## Target band gap of ZnTe (wurtzite): search over biaxial strain in the (0001) plane

For ZnTe (wurtzite), the biaxial strain in the (0001) plane is varied until the band gap is 1.910 eV within 0.009 eV. All runs use r2SCAN in GPAW 26.7.0. No settings other than -1.5, 0, +1.5 and +3 % are available for runs.

The search starts at +1.5 %, with a result of 1.813 eV. The result lies below the target, and a single run gives no direction. The run at 0 % gives 1.885 eV. The step moved toward the target but fell short. At −1.5 % the result is 1.907 eV. The result is within the tolerance, and the search stops.